At which pressure does the lattice parameter a of Sb2PCl (P3m1) come to 3.72 Å, within 0.01 Å? I answered this with PBEsol calculations in VASP. The settings are limited to 0, 1.5, 3 and 6 GPa, so any run has to use one of them.

The first run, at 0 GPa, gave 3.79 Å. At this point the result was too high. It is known that pressure usually shortens the lattice parameters, and that told me which side to search on. The next setting was 3 GPa, with a result of 3.72 Å. Since this lies within the tolerance, no further runs were needed. The search took two runs in total.